**Target minimum direct gap of HfO2 (P4_2/nmc): search over biaxial strain in the (110) plane**

For HfO2 (P4_2/nmc), the biaxial strain in the (110) plane is varied until the minimum direct gap is 4.60 eV within 0.01 eV. All runs use PBE in VASP. The available settings are limited to -3, -2, -1 and 0 %.

A first run at 0 % yields 4.76 eV.
Because the first run, at the end of the range, already came out too high, the search moves to the remaining side and continues with −2 %: 4.60 eV.
That is close enough to the target, so the search stops here.